Screening crystals of three elements for a target effective electron mass

Which of 14 crystals of three elements reaches an effective electron mass of 0.40 mₑ, within 0.03 mₑ? We compute candidates one by one using PBEsol in the unnamed code.

The minimum direct gaps of the candidates come from earlier calculations and are listed below.

```
candidate,structure,minimum direct gap (eV)
SnSiO4,F-43m,2.966
Zr3HfO8,R-3m,3.696
TiSiO4,F-43m,4.367
Li2SiF6,P321,8.310
KTaO3,cubic perovskite,2.748
InPO4,I4_1/amd,3.113
SrCaF4,P4/mmm,6.917
GaIn5P6,P3m1,0.435
GaAlAs2,P3m1,0.813
Ga4InP5,R3m,1.098
Li2SnF6,P321,5.429
MgCdO2,P4/nmm,1.560
Li2PbF6,P321,3.420
Bi2SeO2,I4/mmm,1.441
```

Earlier results for crystals of three elements show that those with a larger minimum direct gap mostly have a larger effective electron mass. This guides the choice of candidates.

We begin the search at Bi2SeO2, which yields 0.16 mₑ. We need a higher value and turn to MgCdO2, with a larger minimum direct gap of 1.560 eV. It returns 0.22 mₑ. The result lies below the target. Next is KTaO3, whose minimum direct gap is larger (2.748 eV), and it yields 0.39 mₑ. This is the crystal we want, and the search ends.